### Searching crystals of space group I-4m2 for a target formation energy

The candidates are 8 crystals of space group I-4m2, and the target is a formation energy of -0.4739 eV/atom, within 0.1000 eV/atom. Calculations with LDA in VASP treat them one at a time. Values of the mean nearest-neighbour distance, known from earlier calculations, are given for each candidate in the table below.

| candidate | mean nearest-neighbour distance (Å) |
|---|---|
| TaNbB2O8 | 1.555 |
| Ga2GeTe2Se2 | 2.606 |
| TaNbGa2O8 | 1.832 |
| InGeSbSe4 | 2.751 |
| LaNbSi2O8 | 1.735 |
| In2CuAsS2 | 2.406 |
| CaMoTe2Cl | 2.615 |
| TaNbAl2O8 | 1.770 |

Earlier results show a trend among crystals of space group I-4m2: the mean nearest-neighbour distance and the formation energy mostly rise together, so a larger mean nearest-neighbour distance points to a higher formation energy. The candidates are chosen accordingly.

Ga2GeTe2Se2 comes first and gives -0.1326 eV/atom.

A value that is too high calls for a smaller mean nearest-neighbour distance, so In2CuAsS2, whose mean nearest-neighbour distance is 2.406 Å, is calculated next, giving -0.4263 eV/atom.

This crystal meets the target of -0.4739 eV/atom, so the search ends after two runs.